### Adjusting share of Al replaced by Ga to reach a target refractive index for AlH3 (Fd-3m)

Goal: a refractive index of 1.89 for AlH3 (Fd-3m), within 0.03, by adjusting the share of Al replaced by Ga. All runs use PBEsol in VASP. Calculations can be run at 0, 25, 50 and 75 %, but not at values in between or beyond these.

The first run, at 50 %, gives 2.20. This is too high. To learn which way to move, I run a second point at 75 %, which gives 2.41. The direction was wrong, so the next run is at 0 %, on the other side. It yields 1.90. With that, the target is met and no further runs are needed.